This search addresses the pressure at which Ba2TiTaO6 (Fm-3m) attains a lattice parameter a of 8.040 Å (tolerance 0.003 Å), using UPET at the PET-OMAD-S level. The search was confined to the discrete settings 0, 1.5, 3 and 4.5 GPa.

At 0 GPa, a value of 8.062 Å is obtained. The current value was too high. Given that pressure usually shortens the lattice parameters, a run at 1.5 GPa was carried out, and 8.038 Å was found.

The target of 8.040 Å is thus met within the tolerance, and no further runs were required. An interpolated setting of about 1.38 GPa is obtained for a value of exactly 8.040 Å.